The band gap across crystals that contain chlorine: finding a match to a target

Among 12 crystals that contain chlorine, we look for one with a band gap of 7.20 eV, within 0.20 eV. Each candidate is calculated in turn, using GLLB-SC in GPAW 26.7.0. Structural relaxation was carried out earlier with r2SCAN and not repeated for these calculations. We already have the mean atomic mass for all candidates. These values are listed here.

| candidate | structure | mean atomic mass (u) |
|---|---|---|
| Rb2TiCl6 | Fm-3m | 47.9 |
| Cu4I3Cl | P-43m | 83.8 |
| K3InCl6 | Fm-3m | 44.5 |
| Rb2PbCl6 | Fm-3m | 65.6 |
| YCl3 | ReO3 type | 48.8 |
| Tl2SnCl6 | Fm-3m | 82.2 |
| ZnSiCl6 | R-3 | 38.3 |
| Cs2PbCl6 | Fm-3m | 76.2 |
| Cs2GeCl6 | Fm-3m | 61.2 |
| Cs2TeCl6 | Fm-3m | 67.3 |
| Cs2SnCl6 | Fm-3m | 66.4 |
| K3ScCl6 | Fm-3m | 37.5 |

Among crystals that contain chlorine, a higher mean atomic mass has mostly gone together with a smaller band gap in earlier results, and we use this to choose.

1. For the first candidate, ZnSiCl6, the calculation gives 4.29 eV.
2. The value is below the target, so we turn to a crystal with a lower mean atomic mass. For K3ScCl6, at 37.5 u, the result is 7.13 eV.

So this crystal is the answer, matching 7.20 eV closely enough.